The question is which of 10 films that contain arsenic has an electron affinity of 5.072 eV, within 0.030 eV. The electron affinity is calculated for one candidate at a time with MS2 in VASP. Before these calculations, the structures had been relaxed with a different method, PBEsol.

Earlier calculations give the band gap for every candidate, listed below.

| candidate | crystal structure | film | band gap (eV) |
|---|---|---|---|
| Al2SbAs(11-20) | P3m1 | 10.4 Å | 1.3 |
| CdGeAs2(110) | I-42d | 4.2 Å | 1.1 |
| AlIn2SbAs2(11-20) | P3m1 | 8.7 Å | 1.2 |
| AlAs(110) | zinc blende | 6.0 Å | 0.5 |
| Al2In3As4N(010) | R3m | 8.1 Å | 0.9 |
| In3SbAsP(11-20) | P3m1 | 4.3 Å | 1.6 |
| AlIn4AsP4(11-20) | R3m | 6.2 Å | 0.7 |
| Ge15As2N18(0001) | – | 8 Å, As at the surface | 1.2 |
| Al6SbAs3P2(010) | Cm | 18.1 Å | 1.0 |
| Al2GaIn3As3P3(010) | Cm | 18.4 Å | 1.3 |

Among films that contain arsenic, the earlier results show a trend: a larger band gap mostly comes with a smaller electron affinity. This tells us where to look. The first candidate is Al2In3As4N(010), with an electron affinity of 4.359 eV. This is too low. Going to a smaller band gap leads to AlAs(110), at 0.5 eV, which gives 5.090 eV. That is within tolerance, so this crystal is the answer to the search.